### Picking from films with (11-20) faces by ionisation energy

Search among 14 films with (11-20) faces for an ionisation energy of 7.006 eV, tolerance 0.100 eV. Each candidate run separately with PBE0@PBE in GPAW 26.7.0. Crystal structures: relaxed with PBE first. The values here were calculated on those. Each candidate already has a calculated band gap. The values are below.

| candidate | crystal structure | film | band gap (eV) |
|---|---|---|---|
| CdZnS2(11-20) | R3m | 8.0 Å | 3.7 |
| GaInAsP(11-20) | P3m1 | 4.1 Å | 3.3 |
| Cs2O(11-20) | R-3m | 6.4 Å | 2.6 |
| CdPbSeS(11-20) | R3m | 6.3 Å | 3.1 |
| AlH3(11-20) | R-3c | 11.2 Å | 3.5 |
| ZnSiN2(11-20) | R3m | 6.2 Å | 3.4 |
| Zn3CdSe2S2(11-20) | P3m1 | 10.0 Å | 3.3 |
| InAlN2(11-20) | P3m1 | 10.0 Å | 2.6 |
| SiC3(11-20) | R3m | 5.7 Å | 1.9 |
| Si5Ge(11-20) | P3m1 | 3.9 Å, H-capped | 3.5 |
| YAlO3(11-20) | R-3c | 10.6 Å | 6.4 |
| LiTaO3(11-20) | R3c | 10.4 Å | 6.0 |
| GaAlSb2(11-20) | R3m | 4.4 Å | 2.4 |
| ZnCdSeS(11-20) | P3m1 | 6.2 Å | 3.7 |

Among films with (11-20) faces, earlier results link a larger band gap to a higher ionisation energy in most cases. The choice follows this.

Run 1 is LiTaO3(11-20). Its ionisation energy comes out at 8.243 eV. Over target, so smaller band gap next. Candidate CdZnS2(11-20), band gap 3.7 eV. Result: 7.175 eV. Too high. Next comes AlH3(11-20), whose band gap is smaller at 3.5 eV. Its result is 7.658 eV. AlH3(11-20) does not follow the rule. Other factors besides band gap matter. Going on. Over target, so smaller band gap next. Candidate Cs2O(11-20), band gap 2.6 eV. Result: 3.683 eV. Linear estimate for band gap: 3.4 eV. ZnSiN2(11-20) is closest among those left, with 3.4 eV. Value 7.035 eV. That matches the target of 7.006 eV. This is the crystal we looked for.